**Dependence of the mean nearest-neighbour distance of HfTeS (single layer) on share of Te replaced by Se**

For HfTeS (single layer), the share of Te replaced by Se is sought at which the mean nearest-neighbour distance equals 2.597 Å, with a tolerance of 0.004 Å. The values are obtained from calculations with SevenNet-l3i5 in SevenNet 0.13.0. The set of permitted settings comprises 0, 25, 50, 75 and 100 % and nothing beyond these.

The search begins at 50 %, where the result is 2.629 Å.

The value exceeds the target, but one run gives no indication of the direction to take. A second run at 100 % gives 2.597 Å.

The target is thereby reached within the tolerance, and the search closes after two runs.